## In search of the right share of Se replaced by Te: the Young's modulus of In4Se3S (Pm)

Calculations with MACE-MPA-0+D3(BJ), performed in MACE, are used to locate the share of Se replaced by Te at which In4Se3S (Pm) has a Young's modulus of 30.87 GPa, within 1.00 GPa. Within this study, a crystal can be computed at 0, 33.3, 66.7 and 100 % only.

An initial run is made at 66.7 %, and it gives 27.83 GPa. Too low, then, though one run cannot tell which way to adjust. A second run at 0 % produces 38.01 GPa. A straight line through the last two runs reaches the target at about 47 %. The nearest available setting is 33.3 %, which gives 33.30 GPa. The search ended without a match. The target of 30.87 GPa falls between the results for the adjacent settings 33.3 % and 66.7 %, but both miss it by more than the tolerance allows. The nearest result came from 33.3 %, with 33.30 GPa. Interpolating linearly between the two suggests the target would be reached at about 48 %.